Runs with r2SCAN in the unnamed code search for the share of Al replaced by Ge that brings the lattice parameter a of AlIr (CsCl type) to 2.9948 Å, within 0.0005 Å. Runs are possible only at 0, 3.12, 6.25 and 12.5 %.

At 0 %, the first result is 2.9929 Å. Already at an end of the range, the first run gave a value that is too low. That leaves settings on one side only. Next is 6.25 %, which gives 2.9977 Å.

Drawing a straight line through the last two results puts the target at about 2.5 %. The run at 3.12 %, the nearest setting, gives 2.9950 Å. Close enough to 2.9948 Å. The search stops after three runs.